The exercise asked which of 12 films with (11-20) faces that contain tellurium had an electron affinity of 2.877 eV, within 0.050 eV. The electron affinity was calculated with r2SCAN in VASP, one candidate at a time. All crystal structures had been relaxed beforehand with PBEsol. Earlier calculations had given the band gap for every candidate. These values are collected in the following table.

\begin{tabular}{lrrr}
\hline
candidate & crystal structure & film & band gap (eV) \\
\hline
SnPbTe2(11-20) & R-3m & 9.0 Å & 0.827 \\
Pb2TeS(11-20) & R-3m & 4.4 Å & 1.787 \\
ZnTe(11-20) & wurtzite & 8.6 Å & 2.625 \\
MgTe(11-20) & wurtzite & 6.8 Å & 3.203 \\
Sn2TeSe(11-20) & R-3m & 8.7 Å & 0.726 \\
Mg3TeSeS(11-20) & P3m1 & 4.2 Å & 3.541 \\
Ag6TeO6(11-20) & R-3 & 10.3 Å & 0.532 \\
Ge4SnTe2S3(11-20) & R3m & 6.0 Å & 0.619 \\
CdHgTeS(11-20) & P3m1 & 8.7 Å & 1.592 \\
Ge3TeSeS(11-20) & P3m1 & 9.9 Å & 0.618 \\
Mg3Te2S(11-20) & P3m1 & 10.9 Å & 2.836 \\
Zn2Cd2TeS3(11-20) & – & 8 Å, Te at the surface & 2.667 \\
\hline
\end{tabular}

The choice was guided by earlier results for films with (11-20) faces that contain tellurium: among them, a larger band gap mostly came with a smaller electron affinity.

For the first candidate, ZnTe(11-20), the calculation gave 2.969 eV.

Being too high, the result led to the choice of Mg3Te2S(11-20), a crystal with a larger band gap of 2.836 eV, which yielded 3.118 eV.

For Mg3Te2S(11-20), the result went the wrong way despite the rule of thumb. Clearly band gap was not all that mattered, and the search continued. Being too high, the result led to the choice of MgTe(11-20), a crystal with a larger band gap of 3.203 eV, which yielded 2.848 eV.

This crystal fell within the tolerance, so the search was complete after three runs.